Among 11 crystals of space group Pmmm that contain carbon, we look for one with a mean nearest-neighbour distance of 2.5393 Å, within 0.0100 Å, calculating the mean nearest-neighbour distance with SevenNet-l3i5 in SevenNet 0.13.0 for one candidate at a time. For guidance we list the known mean atomic mass of each candidate:

```
candidate	mean atomic mass (u)
Zr2TiVC4	41.2
Zr3Ti3In2C2	67.1
Cd3TeC	95.4
Cu3SeC	56.3
Hf4CN3	96.0
Nb2CN	53.0
Cd3CS	76.3
In2Pt10TeC	165.7
Ta3NbC4	85.5
In2Pt10CS	158.9
In2Pt10SeC	162.2
```

Earlier results for crystals of space group Pmmm that contain carbon show that those with a higher mean atomic mass mostly have a larger mean nearest-neighbour distance, and we use this to guide the choice among them.

First in line is Nb2CN. Its mean nearest-neighbour distance is 2.2052 Å. Since the value is too low, the next candidate should have a higher mean atomic mass. We chose In2Pt10CS, with 158.9 u, and found 2.4977 Å. This is too low, so we turn to a crystal with a higher mean atomic mass: In2Pt10TeC, whose mean atomic mass is 165.7 u. It gives 2.5336 Å. This is within the tolerance of the target value, so this crystal is the one we were looking for, found after three runs.